Which of 11 crystals that contain barium has a density of states near the Fermi level of 0.55 states/eV per atom, within 0.02 states/eV per atom? We calculate the density of states near the Fermi level one candidate at a time with LDA in GPAW 26.7.0. All structures used here come from a prior relaxation with r2SCAN. The mean atomic mass of each candidate is already known and listed below:

| candidate | mean atomic mass (u) |
|---|---|
| Ba3Ni (Cmmm) | 117.7 |
| Ba2ZrTaO6 (P4/mmm) | 64.3 |
| Ba3NaN (P6_3/mmc) | 89.8 |
| Ba2CoMoO6 (Fm-3m) | 52.6 |
| BaPdSiGe2 (I4mm) | 83.4 |
| BaNiS3 (P6_3/mmc) | 58.4 |
| Ba2NbFeO6 (P4/mmm) | 51.9 |
| Ba3Ca (P6_3/mmc) | 113.0 |
| BaCaPd4Sb4 (I4/mmm) | 109.0 |
| BaSrZrNbO6 (F-43m) | 50.5 |
| BaAlSi (P-6m2) | 64.1 |

We choose candidates with one rule in mind: in earlier results for crystals that contain barium, those with a higher mean atomic mass mostly had a higher density of states near the Fermi level.

We start with Ba3Ca. Its density of states near the Fermi level comes out as 1.77 states/eV per atom. The value is above the target. A lower mean atomic mass is therefore sought, and BaSrZrNbO6 (50.5 u) is calculated next, giving 0.21 states/eV per atom. A straight line through the last two results puts the target at a mean atomic mass of about 64.1 u. Of the remaining candidates, BaAlSi comes closest, with 64.1 u, and gives 0.55 states/eV per atom. The result is close enough to 0.55 states/eV per atom, so we have found the crystal we were after.